This search varies the share of Cu replaced by In for YCu (CsCl type). The target volume per atom is 21.701 Å³, within 0.300 Å³. Each run is a calculation with PBEsol in VASP 6.6.1. The choice of setting is limited to 0, 25, 50, 75 and 100 %.

The first run, at 0 %, gives 20.072 Å³. The first run used a setting at one end of the range. Its value was too low. Only settings on one side remain. The next run uses 50 %. It gives 23.268 Å³. From the last two runs, a straight line puts the target at about 25 %. At 25 %, the closest setting, the run gives 21.814 Å³. The target 21.701 Å³ is met within the tolerance. The search ends here.